Matching a target band gap within crystals that contain cadmium

This section searches 11 crystals that contain cadmium for a band gap of 2.96 eV, with a tolerance of 0.10 eV. The band gap is calculated for each candidate in turn, with PBEsol in SIESTA 5.4.2.

For each candidate, the mean nearest-neighbour distance is already known from earlier calculations:

| candidate | mean nearest-neighbour distance (Å) |
|---|---|
| Cd4SnTeSe4 (R3m) | 2.86 |
| Mg2Cd3SeS4 (R3m) | 2.50 |
| CdF2 (fluorite) | 2.34 |
| Zn2Cd2HgSe5 (Cm) | 2.55 |
| Zn2Cd2HgSe4S (Cm) | 2.50 |
| Mg2CdSnO4 (Imm2) | 2.07 |
| Al2CdS4 (I-4) | 2.31 |
| Cd2TeSe (R3m) | 2.70 |
| MgCdO2 (P4/mmm) | 2.27 |
| BeCdTeSe (P3m1) | 2.47 |
| CdSn2PbTe3Se (Pmmm) | 3.04 |

Earlier results for crystals that contain cadmium show that those with a larger mean nearest-neighbour distance mostly have a smaller band gap. This guides the choice of the next candidate. The calculation for CdSn2PbTe3Se, the first candidate, gives 0.00 eV. The value falls short of the target. Next is Al2CdS4, which has a smaller mean nearest-neighbour distance (2.31 Å), and it gives 2.92 eV. With this result the target is met, and the search among the crystals is complete.